Which pressure gives AlBN2 (P-6m2) a minimum direct gap of 2.25 eV, within 0.01 eV? Calculations with PBE+D3(BJ) in CP2K 2026.2 will tell us. The runs available to us cover 0, 0.5, 1, 1.5 and 2 GPa, and nothing in between.

The first run, at 0 GPa, gives 2.35 eV.
Look at where we started: an end of the range, and the value was already too high. Only one direction is left, so we go to 0.5 GPa, which gives 2.30 eV.
Drawing a straight line through these two points, the target falls at roughly 1.00 GPa. We go to 1 GPa, the closest setting we can use, and get 2.25 eV.
So we are within the tolerance of the target and can stop here.